The biaxial strain in the (001) plane is varied for La2S3 (Pnma). The aim is a density of 5.24 g/cm³, with a tolerance of 0.01 g/cm³. GPAW 26.7.0 computes each run with LDA. The available settings are 0, +0.5, +1 and +1.5 %. No others can be used.

At 0 %, the first run yields 5.27 g/cm³. The value so far is too high. We know that stretching a crystal usually lowers its density. The next setting is therefore +1 %. It gives 5.21 g/cm³. From the last two runs, a straight line gives about +0.50 %. We take +0.5 %, the nearest setting. It returns 5.24 g/cm³. The target of 5.24 g/cm³ is met within the tolerance. The search stops here.